For Ba2TaBiO6 (Fm-3m), the strain along [001] under uniaxial stress was sought at which the density equalled 7.756 g/cm³ to within 0.009 g/cm³. The runs used PET-OMat-S in UPET 0.3.1. The set of settings at which runs could be made was restricted to -2, -1, 0, +1 and +2 %.

Starting at 0 %, the calculated value was 7.708 g/cm³.

The run left the value too low. As stretching a crystal usually lowers its density, the setting was moved to -1 %, and the result was 7.752 g/cm³. With the result within the tolerance around the target of 7.756 g/cm³, the search was complete after two runs.